Finding the share of Si replaced by Hf that gives Si3SnO8 (C2/m) a chosen volume per atom

The goal is the share of Si replaced by Hf at which Si3SnO8 (C2/m) has a volume per atom of 11.9 Å³, to within 0.3 Å³. Each run uses PBE in Quantum ESPRESSO. Calculations can be done for 0, 33.3, 66.7 and 100 % and for no other setting.

The first run, at 100 %, gives 12.7 Å³. The value from the first run is too high. That run used an extreme setting, so every remaining setting lies on one side. We try 33.3 % next and get 10.1 Å³. A linear estimate from the last two points gives about 79 %. We run the closest available setting, 66.7 %, and get 11.4 Å³. No setting meets the target of 11.9 Å³. The neighbouring settings 66.7 % and 100 % bracket it, but neither result is within the tolerance. The closer one is 66.7 %, with 11.4 Å³. A straight line between the two results reaches 11.9 Å³ at about 80 %.